This workflow searches for the biaxial strain in the (001) plane that brings the mean nearest-neighbour distance of BaSrTi2O6 (Fm-3m) to 2.11 Å (tolerance 0.01 Å). Each run is a rigid-ion Morse calculation in LAMMPS 22 Jul 2025. No intermediate settings are available, as runs are limited to -4.5, -3, -1.5 and 0 %.

Starting at 0 % gives a value of 2.15 Å. At this point the result is too high. It is known that stretching a crystal usually moves its atoms apart, so the search moves to -1.5 %, obtaining 2.13 Å. The last two runs, joined by a straight line, point to about -3.0 %. Running at the nearest available setting, -3 %, gives 2.11 Å. With this value inside the tolerance, the workflow finishes.

All runs from this workflow are summarised in the following table, in order of execution.

| strain (%) | mean nearest-neighbour distance (Å) |
|---|---|
| 0 | 2.15 |
| -1.5 | 2.13 |
| -3 | 2.11 |